For Mg2AlAgSe4 (I-42m), the biaxial strain in the (001) plane is sought at which the band gap comes to 1.60 eV, with a tolerance of 0.01 eV. Each run is a PBEsol calculation in the unnamed plane-wave code. Calculations are available only at 0, +0.8, +1.6 and +2.4 %.

A first calculation at 0 % yields 1.73 eV. A value that is too high at the extreme setting of the range leaves only one direction open. The search continued with +0.8 % and obtained 1.69 eV.

A linear estimate from the last two runs places the target near +2.60 %. The closest setting that can be used is +2.4 %, and it yields 1.60 eV. This satisfies the tolerance around the target 1.60 eV, and the search concludes after three runs.